We look among 15 crystals of space group P-3m1 for one with a density of 2.370 g/cm³, within 0.300 g/cm³. The density is calculated with PBE in the unnamed plane-wave code, one candidate after another.

As a guide, the following table lists the known mean atomic mass of each candidate.

```
candidate  mean atomic mass (u)
MgCd2S3                    57.6
Ti2Cl                      43.7
V3Si2                      41.8
Li3ZrO                     25.6
Sn2S3                      66.7
TlHg3S2                   145.0
Gd2YN3                     74.2
Ru3N2                      66.2
Pd2PtSe6                   98.0
La6N                      121.1
Hf2W2TeS                  147.4
KHf3O2                    101.1
AlPd4                      90.5
In7O                      102.5
PdPtSe4                   102.9
```

Among crystals of space group P-3m1, a higher mean atomic mass mostly goes with a higher density, as earlier results show. This tells us which candidates to try first.

Starting with Hf2W2TeS, we obtain a density of 12.492 g/cm³. Too high. Following the rule of thumb, we move to a lower mean atomic mass and calculate V3Si2 (41.8 u), which gives 4.655 g/cm³. To bring the value down, the next candidate is Li3ZrO, with a lower mean atomic mass, namely 25.6 u. Its result is 2.400 g/cm³. The result agrees with the target within the tolerance, so the search ends with this crystal.